# Target Young's modulus within a group of crystals that contain germanium

Question: which of 14 crystals that contain germanium has a Young's modulus of 141 GPa, within 5 GPa? The Young's modulus is calculated with SevenNet-l3i5 in SevenNet 0.13.0, one candidate at a time. Formation energy for each candidate, from earlier calculations:

| candidate | structure | formation energy (eV/atom) |
|---|---|---|
| Co4SiGe3 | R3 | −0.33 |
| GdFeCoGe2 | I-4m2 | −0.58 |
| Co3PtSi3Ge | R3 | −0.48 |
| PdPtSiGe | Pmn2_1 | −0.57 |
| NiPdPt4Ge3 | Pm | −0.40 |
| Ba2GePbO6 | P4/mmm | −1.88 |
| CdGe2Te3 | P-3m1 | −0.14 |
| Mg2SiGeO6 | Cm | −2.44 |
| ZrTiGe2O6 | P4/mmm | −1.93 |
| VAlGe | Fdd2 | −0.31 |
| LuYSiGeO7 | P1 | −2.93 |
| SrGa2Ge2O8 | P-3 | −2.00 |
| GeSb2O6 | R3 | −1.20 |
| SiGePbC | R3m | 0.29 |

For crystals that contain germanium, earlier results indicate that the Young's modulus is mostly lower where the formation energy is higher. The search uses this to decide which candidate to try.

NiPdPt4Ge3 is calculated first. It gives 55 GPa.

Too low, so the search moves to a lower formation energy. SrGa2Ge2O8 has −2.00 eV/atom and gives 79 GPa.

Below the target. A lower formation energy is needed, so LuYSiGeO7 comes next, with −2.93 eV/atom. Its result is 143 GPa.

LuYSiGeO7 meets the target with 143 GPa. The search took three runs.